Out of 11 elemental crystals, I wanted one whose bulk modulus came to 24 GPa within 3 GPa. I ran r2SCAN+D3(BJ) calculations in VASP, one candidate after another.

The table below lists the volume per atom of each candidate, taken from earlier calculations.

\begin{tabular}{lrr}
\hline
candidate & structure & volume per atom (Å³) \\
\hline
Ag & fcc & 16.89 \\
Se & R-3 & 27.28 \\
Al & hcp & 15.67 \\
Te & P3\_121 & 34.19 \\
Cd & hcp & 21.21 \\
Al & P6\_3/mmc & 15.64 \\
Bi & bcc & 30.31 \\
Te & P4/mmm & 31.72 \\
K & bcc & 74.14 \\
Se & P3\_121 & 27.01 \\
As & R-3m & 21.59 \\
\hline
\end{tabular}

Among elemental crystals, earlier results showed volume per atom and bulk modulus mostly moving in opposite directions: a larger volume per atom usually meant a lower bulk modulus. This guided the choice.

I started with K, which gave 4 GPa.

Since the value was too low, I went for Te (P4/mmm), with a smaller volume per atom of 31.72 Å³. It came out at 58 GPa.

The result was above the target, so the next candidate needed a larger volume per atom. I chose Te (P3_121) (34.19 Å³), which gave 23 GPa.

Since that was close enough to 24 GPa, this crystal was the one sought.